### A search for a set formation energy across crystals of space group P31m that contain germanium

We search 13 crystals of space group P31m that contain germanium for a formation energy of −0.593 eV/atom within 0.030 eV/atom, running PET-OMat-S in UPET on one candidate after another.

We already know the mean nearest-neighbour distance of each candidate from earlier calculations, listed here.

| candidate | mean nearest-neighbour distance (Å) |
|---|---|
| SiGe6Sn5 | 2.5762 |
| Zn3Si2GeC3S3 | 2.0592 |
| Si2GeSn | 2.4512 |
| Si6GeSn5 | 2.4875 |
| Zn3SiGe2C3S3 | 2.0713 |
| Mg3SiGe2N6 | 1.8342 |
| TiCoGe | 2.4693 |
| Si6Ge5Sn | 2.4177 |
| Si5Ge4Sn3 | 2.4926 |
| Si5Ge | 2.3722 |
| Si8GeSn3 | 2.4458 |
| Si5GeC6 | 1.9011 |
| SiGe2Sn | 2.4860 |

Earlier results for crystals of space group P31m that contain germanium show that a larger mean nearest-neighbour distance mostly goes with a higher formation energy. This guides the choice of the next candidate.

The search begins with SiGe2Sn. Its formation energy comes out at 0.085 eV/atom. The result exceeds the target. We move to a smaller mean nearest-neighbour distance and take Mg3SiGe2N6 (1.8342 Å), which yields −0.577 eV/atom. This crystal satisfies the target of −0.593 eV/atom within the tolerance, and the search closes after two runs.